**Target elastic constant C12 among crystals that contain lithium**

Sought is a crystal among 15 crystals that contain lithium whose elastic constant C12 is 34 GPa (within 2 GPa). Candidates are calculated one after the other with PET-MAD-S 1.6, using UPET 0.3.1. Values of volume per atom, known for each candidate from previous calculations, are summarised in the following table.

\begin{tabular}{lr}
\hline
candidate & volume per atom (Å³) \\
\hline
Li2AuSn (F-43m) & 17.001 \\
SrLi4Se2Br2 (P4/mmm) & 25.712 \\
Rb2LiRhF6 (P-3m1) & 15.267 \\
Sr2LiPt (R3m) & 32.912 \\
LiIn2Ru (Heusler) & 16.899 \\
Li2Ag (P6/mmm) & 15.919 \\
LiZnPTe4 (I-4) & 31.487 \\
LiMgHg (half-Heusler) & 20.880 \\
Li2GePbSe4 (I-4) & 27.899 \\
K2LiAs (P6\_3/mmc) & 29.730 \\
CaLiMg2 (P4/mmm) & 25.906 \\
LiCu4Bi2P (P4/mmm) & 21.074 \\
Li3Au (Fm-3m) & 15.318 \\
Na3Li3Bi2 (P3m1) & 26.017 \\
Li4AsH (I4\_1/a) & 15.251 \\
\hline
\end{tabular}

For crystals that contain lithium, earlier results indicate that the elastic constant C12 is mostly lower when the volume per atom is larger. This trend was applied when selecting candidates.

The first candidate is SrLi4Se2Br2, for which 17 GPa is obtained. The result is below the target. LiCu4Bi2P, whose volume per atom is smaller (21.074 Å³), is calculated next, and 31 GPa is obtained. Following a straight line through the last two results, a volume per atom of about 20.080 Å³ should fit. LiMgHg, with 20.880 Å³, is the nearest remaining and gives 34 GPa. Since the result lies within the tolerance of the target, the search among the crystals is ended here, after three runs.